At what pressure does ZrHf3N4 (Cmmm) reach a density of 12.29 g/cm³, within 0.01 g/cm³? To find out, I run calculations with PBE in VASP 6.6.1. Runs are possible only at the following settings: 0, 1.5, 3 and 6 GPa.

The first run, at 0 GPa, gives 12.03 g/cm³. So far the result is too low. It is known that pressure raises the density. That points to 3 GPa as the next setting, and it gives 12.16 g/cm³.

From the last two runs, a linear estimate gives 6.0 GPa. The closest setting available is 6 GPa, and it gives 12.29 g/cm³. This meets the target of 12.29 g/cm³ within the tolerance, which ends the search.